### Biaxial strain in the (0001) plane and the volume per atom of Pd3P2S8 (P-3m1)

This search looked for the biaxial strain in the (0001) plane that brought the volume per atom of Pd3P2S8 (P-3m1) to 21.33 Å³, within 0.02 Å³, using PET-OMat-S+D3(BJ) calculations in UPET. No runs were possible at settings other than -1.5, -1, -0.5 and 0 %.

The starting point was -0.5 %, where the value came out as 21.52 Å³.

At this point the result was too high. It is known that stretching a crystal usually gives it more volume, so the search moved to -1 %. This gave 21.40 Å³.

The straight line through the two latest points met the target at about -1.29 %. At -1.5 %, the nearest available setting, the result was 21.28 Å³.

No setting met the target. The target of 21.33 Å³ lay between the results for the neighbouring settings -1.5 % and -1 %, but neither result was within the tolerance. The closest was -1.5 %, with 21.28 Å³. A straight line between the two results reaches the target at about -1.29 %.